The question for Mo4Te6SeS (Pm) is at which strain along [010] under uniaxial stress its effective hole mass reaches 2.00 mₑ, within 0.04 mₑ. We are answering it with r2SCAN calculations in VASP. All geometries come from an earlier relaxation with rev-vdW-DF2. Runs are only possible at -1.5, -0.75, 0, +0.75 and +1.5 %.

First up is the run at 0 %, which gives 1.79 mₑ.

Too low so far. To see which way the value moves, we ran a second point at +0.75 % and got 1.66 mₑ.

The linear estimate from the two most recent runs is about -1.21 %, so we went to the nearest available setting, -1.5 %. That gives 2.32 mₑ.

Drawing a straight line through the last two results puts the target near -0.41 %. We ran the closest available setting, -0.75 %, and got 1.97 mₑ.

We are now within the tolerance of the target, so no further runs are needed. In total the search took four runs.